We wanted to find the biaxial strain in the (10-10) plane at which SiC (P6_3mc) had an in-plane stress of 5.5 GPa, give or take 0.6 GPa. For that we ran PBEsol+D3(BJ) in VASP. Only the settings -1, -0.5, +0.5 and +1 % are admissible for the calculations.

At -1 %, the starting point, the calculation gave -5.8 GPa.
Since more stretching needs more tensile stress, and our value was too low, we went to -0.5 % next. It came out at -2.9 GPa.
From the last two runs, a linear estimate gave about +0.95 %. We could not run exactly there, so we took +1 % and got 5.4 GPa.
That landed within the tolerance, which ended the search.

The runs we described are gathered here in the order in which we carried them out.

```
strain (%)  in-plane stress (GPa)
-1                           -5.8
-0.5                         -2.9
1                             5.4
```